Among 10 crystals that contain antimony, the search is for one with a minimum direct gap of 1.895 eV within 0.090 eV, using PBEsol+D3(BJ) calculations in GPAW, one candidate at a time. Relaxation of the crystal structures had been done beforehand with PBE+D3(BJ).

Each candidate's mean atomic mass, known beforehand, appears in the table below.

```
candidate	mean atomic mass (u)
BiSb3Te3S3 (Cm)	105.32
InSbI3Cl3 (P3)	90.45
SbPO4 (P2_1/m)	36.12
BiSb3Te3Se3 (Cm)	119.40
SbAsI3Cl3 (P3)	85.47
SbAsI6 (R3)	119.76
Bi2Sb2Te3Se3 (Pm)	128.12
BiSb3Te4Se2 (Pm)	124.26
CuSbBr2F2 (Pmn2_1)	63.85
Bi3SbTe6 (Pm)	151.43
```

For crystals that contain antimony, earlier results point to a link: a higher mean atomic mass usually comes with a smaller minimum direct gap. The search uses this as a guide.

A first calculation, for SbAsI3Cl3, yields a minimum direct gap of 2.404 eV. The value lies above the target, so the search turns to a higher mean atomic mass and takes BiSb3Te3S3, at 105.32 u. This gives 0.412 eV. Drawing a straight line through the two latest results gives a mean atomic mass of about 90.54 u. Among the remaining crystals, InSbI3Cl3 (90.45 u) is nearest, with a result of 1.967 eV. This crystal is the one the search was looking for, found after three runs.